Determination of the biaxial strain in the (001) plane at which YGaN2 (P-4m2) attains a prescribed effective hole mass

It is asked at which biaxial strain in the (001) plane the effective hole mass of YGaN2 (P-4m2) reaches 1.405 mₑ, within 0.004 mₑ. The question is answered by calculations with PBE in VASP 6.6.1. The settings open to calculation are restricted to -3, -2, -1 and 0 %.

A value of 1.462 mₑ results from the first run, at 0 %.
The first run was made at the outermost setting available, and the value it gave lies above the target. Only settings on one side therefore remain, and the next run is made at −2 %, which gives 1.405 mₑ.
This is within the tolerance, and the search ends.